Which of the crystals that contain calcium has the wanted effective hole mass

Here the target is an effective hole mass of 0.99 mₑ, within 0.07 mₑ. There are 14 crystals that contain calcium to choose from. We work through them one at a time with r2SCAN in VASP 6.6.1. The table shows the band gap for every candidate, taken from earlier calculations.

| candidate | structure | band gap (eV) |
|---|---|---|
| Ca5Mg3C16 | Fmmm | 2.29 |
| CaP2C | R-3m | 0.94 |
| CaGe2O5 | C2/c | 3.36 |
| CaTiO3 | I4/mcm | 2.74 |
| Ca2TaBiO6 | C2/m | 2.67 |
| CaHgC2O6 | R-3 | 2.52 |
| Ca2GaCuTe4 | I-42m | 1.07 |
| CaAg2SiS4 | I222 | 0.91 |
| Ca2PBr | P-6m2 | 1.67 |
| BaSrCa2Sb2O | I4mm | 0.98 |
| SrCaAsI | Pmm2 | 1.05 |
| CaTiN2 | I-42d | 3.03 |
| SrCaO2 | P4/mmm | 3.83 |
| Ca3SnSe4 | Pmmm | 1.37 |

Earlier work on crystals that contain calcium helps here. In those crystals, the effective hole mass mostly rises as the band gap rises. So we pick candidates accordingly.

Start with Ca5Mg3C16. The calculated effective hole mass is 1.54 mₑ. Too high. The next candidate should have a smaller band gap. We take Ca3SnSe4 (1.37 eV), which gives 0.26 mₑ. Drawing a straight line through the last two results suggests a band gap of about 1.89 eV. Next is Ca2PBr, which comes nearest with 1.67 eV. It returns 0.97 mₑ. That is the crystal we wanted. It took three runs.